Among 13 crystals of space group I-4, which one has a density of 3.9 g/cm³, within 0.2 g/cm³? PBE calculations in VASP are run for one candidate at a time.

The table lists the mean atomic mass of all candidates, known beforehand.

```
candidate   mean atomic mass (u)
AlGaCu2S4                     44
TiZnCu2S4                     46
MgCu2PbTe4                   109
In5AsP4                       77
LuV2BiO8                      51
TaOsSb2O8                     62
AlAsO4                        28
MgCu2SnTe4                    98
AlPO4                         20
MgCdGe2As4                    73
Si9C                          26
Zr2HfTiO8                     45
AlNO4                         17
```

Trend for crystals of space group I-4: higher mean atomic mass, mostly higher density. Used to guide the search. Run 1 is AlAsO4. Its density comes out as 2.7 g/cm³. That is too low. So the next candidate has a higher mean atomic mass: TiZnCu2S4, with 46 u. It gives 4.0 g/cm³. This crystal meets the target. Done.